At which thickness of a film with (0001) faces does MgNiO3 (R-3) have an electron affinity of 6.44 eV? We accept a deviation of 0.02 eV. The calculations use PBEsol in the unnamed plane-wave code. You can run the calculation at 4.5, 9, 13.5 and 18 Å, but at no other setting.

First we calculate at 4.5 Å. This gives 3.02 eV. Our first run took an end setting. The value came out too low. So we can only move in one direction. We try 9 Å and get 6.23 eV. The last step went the right way, but not far enough. We go further, to 13.5 Å. This gives 6.39 eV. The step helped, but not enough. The next run is further on, at 18 Å. It gives 6.44 eV. This is close enough to 6.44 eV. We stop after four runs.